# Screening crystals of space group R3m for a target minimum direct gap

Goal: among 14 crystals of space group R3m, find one with a minimum direct gap of 0.695 eV within 0.100 eV. The minimum direct gap is computed with PBE+D3(BJ) in VASP 6.6.1 for one candidate after another. Earlier calculations give the mean nearest-neighbour distance for each candidate, as follows.

```
candidate	mean nearest-neighbour distance (Å)
Mg2PI	2.53
Hg2PbI6	3.11
AlBP2	2.07
Bi2Te2Se	3.02
Bi2Sb2Se3S3	2.78
LiSbNF	2.01
LiScH2F2	2.06
B2SbAs	2.11
HgPbSe2	2.72
LiYH2F2	2.20
Zr2BrN2Cl	2.36
Ti2BrN2Cl	2.23
LuAgH2F2	2.05
Hf2BrN2Cl	2.34
```

Earlier results for crystals of space group R3m show that those with a larger mean nearest-neighbour distance mostly have a smaller minimum direct gap. This relation guides the choice among the candidates.

First run: Zr2BrN2Cl, giving 2.090 eV. The value lies above the target, which points to a larger mean nearest-neighbour distance. The next candidate is Bi2Sb2Se3S3, with 2.78 Å, and it yields 0.315 eV. Linear estimate from the last two results: a mean nearest-neighbour distance of about 2.69 Å. Nearest remaining candidate: HgPbSe2, with 2.72 Å. Result: 0.745 eV. This is the crystal I was looking for, so the search ends here.